### Dependence of the mean nearest-neighbour distance of Cd6TeSe3S2 (Pm) on strain along [001] under uniaxial stress

Calculations with PET-MAD-S 1.6 in UPET were used to establish at which strain along [001] under uniaxial stress the mean nearest-neighbour distance of Cd6TeSe3S2 (Pm) comes to 2.6062 Å, with a tolerance of 0.0007 Å. Only the settings -1.6, -0.8, 0, +0.8 and +1.6 % can be used for the runs.

The first setting tested was 0 %, giving 2.6095 Å. As the result is too high and stretching a crystal usually moves its atoms apart, the search was moved accordingly. With −0.8 %, 2.6058 Å was obtained. This lies within the tolerance, and the search was completed.